Here we search 10 crystals that contain molybdenum for an elastic constant C11 of 328.29 GPa, allowing 10.00 GPa. The calculations use MACE-MPA-0 in MACE 0.3.16 and treat one candidate at a time.

Before starting, it helps to recall the volume per atom of the candidates, known from earlier calculations:

```
candidate   structure  volume per atom (Å³)
TiMoSiC        P6_3mc                  12.8
TiCo3Rh3Mo      P-4m2                  13.2
Ag3Mo           Fm-3m                  17.8
HfWMoC2           R3m                  12.5
CoNi2PtMo4     P4/mmm                  13.6
CrMoN2       P6_3/mmc                   9.3
MoSn2          P6_222                  19.6
AgMo3           Pm-3n                  16.0
Sr2CrMoO8       I-4m2                  16.9
Ba2MoPbO6      P4/mmm                  16.0
```

To choose among the candidates, we use a trend seen in earlier results for crystals that contain molybdenum: those with a larger volume per atom mostly show a lower elastic constant C11.

The calculation for Ba2MoPbO6 comes first and gives 186.49 GPa. We are below the target, and a crystal with a smaller volume per atom comes next: TiCo3Rh3Mo, at 13.2 Å³. Its result is 351.62 GPa. A linear estimate gives a volume per atom of about 13.6 Å³. Among the remaining candidates, CoNi2PtMo4 comes closest at 13.6 Å³. It gives 330.32 GPa. The result lies within the tolerance, which makes this the crystal sought. No further candidates need to be checked.